We look for a volume per atom of 14.67 Å³, within 0.40 Å³, among 8 crystals of space group P4/mmm. The volume per atom is calculated with r2SCAN+rVV10 in VASP 6.6.1, one candidate at a time.

We do not need to calculate the mean atomic mass. It is known for all candidates:

\begin{tabular}{lr}
\hline
candidate & mean atomic mass (u) \\
\hline
Al2PN & 24.7 \\
BaSrTi2O6 & 41.7 \\
Ge2TeSe & 88.0 \\
ZrTiC2 & 40.8 \\
LaLuS2 & 94.5 \\
AlInAs2 & 72.9 \\
BaSrZr2O6 & 50.3 \\
BaSrHf2O6 & 67.8 \\
\hline
\end{tabular}

Earlier results give us a rule of thumb for crystals of space group P4/mmm. When the mean atomic mass is higher, the volume per atom is mostly larger too. This guides which candidate we try.

First up is LaLuS2, with a volume per atom of 22.38 Å³. This is too high, so we go to a crystal with a lower mean atomic mass. That is BaSrZr2O6, with 50.3 u. Its result is 14.48 Å³. This is the crystal we were looking for.